### AlBN2 (Cm): the strain along [010] under uniaxial stress required for a prescribed density

Calculations at the CHGNet 0.3.0 level in the chgnet package were used to locate the strain along [010] under uniaxial stress at which AlBN2 (Cm) attains a density of 3.02 g/cm³, to within 0.01 g/cm³. Runs can be carried out only at 0, +1.5, +3 and +4.5 %, with no intermediate settings.

A first calculation at 0 % gives a value of 3.11 g/cm³. With the current value too high, the choice of the next setting follows from the fact that stretching a crystal usually lowers its density. Accordingly, +1.5 % is calculated next and yields 3.08 g/cm³.

A straight line through the last two runs reaches the target at about +4.5 %. The nearest available setting is +4.5 %, which gives 3.02 g/cm³. The value is within the tolerance, which ends the search.